Question: which of 10 crystals of space group Pm has a mean nearest-neighbour distance of 3.0830 Å, within 0.0300 Å? Method: PBE in Quantum ESPRESSO, one candidate per run.

The table below gives the known mean atomic mass of every candidate.

```
candidate     mean atomic mass (u)
VNi3Si3Ge                    47.99
ScAlGa2N4                    33.43
NiPtRu6Si4                   81.04
GaIn5P6                      69.14
PdPtSiGe                    100.55
CsTl3Pb4Br12                126.68
BeCd2HgTe4                  118.10
Cd5HgTe3S3                  103.47
SiGe3Sn2N8                   42.53
GaIn5As6                     91.11
```

For crystals of space group Pm, the mean atomic mass and the mean nearest-neighbour distance mostly rise together. Earlier results show this. The choice of the next candidate follows it. The first candidate is BeCd2HgTe4. Its mean nearest-neighbour distance comes out at 2.6654 Å. Too low. CsTl3Pb4Br12 is chosen next for its higher mean atomic mass of 126.68 u. The result is 3.0796 Å. The search ends with this crystal, after two runs. Its result is within the tolerance.